What share of Zn replaced by Mg brings LaZn (CsCl type) to the wanted Poisson's ratio

Problem: find the share of Zn replaced by Mg for which the Poisson's ratio of LaZn (CsCl type) is 0.3144, within 0.0030. Method: calculations with PET-MAD-S 1.6, carried out in UPET. Runs are possible at 0, 25, 50, 75 and 100 % and at no other setting.

We start at 50 %. The result is 0.3210. This is too high, and a single run does not show which way to go, so a second run is made at 0 %. It gives 0.3447. The linear estimate from the last two runs is about 64 %. The closest setting we can use is 75 %, and there the result is 0.3059. The settings 50 % and 75 % are neighbours, and the target of 0.3144 lies between their results, but neither result is within the tolerance. The closer of the two is 50 %, with 0.3210. A straight line between the two results reaches the target at about 61 %.